The task is to find, among 15 crystals that contain niobium, one with a density of states near the Fermi level of 0.82 states/eV per atom within 0.04 states/eV per atom. Each candidate is calculated in turn with PBEsol in VASP. Known volumes per atom of the candidates, from earlier calculations, are listed below.

```
candidate   structure  volume per atom (Å³)
SrCaZrNbO6      F-43m                13.358
Nb2W2Mo3          R3m                16.439
NbAu3          P4/mmm                16.954
NbTe2       CdI2 type                25.389
NbCoMo           Ima2                14.302
Zr2Nb2CN3        R-3m                11.351
Hf4NbN5          Immm                11.160
Nb3MoCN2         I4mm                11.640
ZrNbW2C4         C2/m                10.970
Nb2VN3            R32                 9.950
TiTaNb2          P4mm                17.207
NbW4Mo2            Cm                15.822
NbSn2SbO6        Pmm2                14.821
Nb2SiC           R-3m                13.908
Nb3Pt4         I4/mmm                16.237
```

To choose the next candidate, use the trend seen earlier for crystals that contain niobium: those with a larger volume per atom mostly have a higher density of states near the Fermi level.

For NbW4Mo2, the first candidate, the calculation gives 0.42 states/eV per atom. Too low. Next is TiTaNb2, chosen for its larger volume per atom of 17.207 Å³, and it gives 1.61 states/eV per atom. A straight line through the last two results puts the target at a volume per atom of about 16.288 Å³. Of the crystals left, Nb3Pt4 comes nearest (16.237 Å³) and gives 0.64 states/eV per atom. By a linear estimate from the last two results, the target lies at a volume per atom near 16.417 Å³. Closest among the rest is Nb2W2Mo3, at 16.439 Å³, which gives 0.80 states/eV per atom. This is the crystal that was looked for, so the search ends here.